Which thickness of a film with (11-20) faces gives CoAg (WC type) a surface energy of 1.151 J/m², within 0.020 J/m²? Calculations with PET-OMat-S, carried out in UPET, settle this. Calculations are available only at 4.1, 5.4, 6.8 and 8.1 Å.

A first run at 8.1 Å gives 0.850 J/m².

The first run used an extreme setting, and its value was too low. Only settings on one side therefore remain. The next run uses 5.4 Å. It gives 0.997 J/m².

The last step went the right way but not far enough. The next run is at 4.1 Å, further on. It gives 1.154 J/m².

This lies within the tolerance of the target, and the search ends.